## Search over biaxial strain in the (10-10) plane for a set maximum zone-centre phonon frequency without LO shift of PtS2 (CdI2 type)

The question is which biaxial strain in the (10-10) plane brings the maximum zone-centre phonon frequency without LO shift of PtS2 (CdI2 type) to 346.96 cm⁻¹, within 0.60 cm⁻¹. Calculations with HSE06+D3 in VASP answer it. The set of possible settings is limited to -3, -1.5, 0, +1.5 and +3 %.

Run one is at 0 %. It gives 352.67 cm⁻¹. Too high. A probe at +3 % is needed to find the direction. It yields 346.60 cm⁻¹. The result lies within the tolerance. No further runs are needed. For an exact 346.96 cm⁻¹, interpolation between runs suggests about +2.82 %.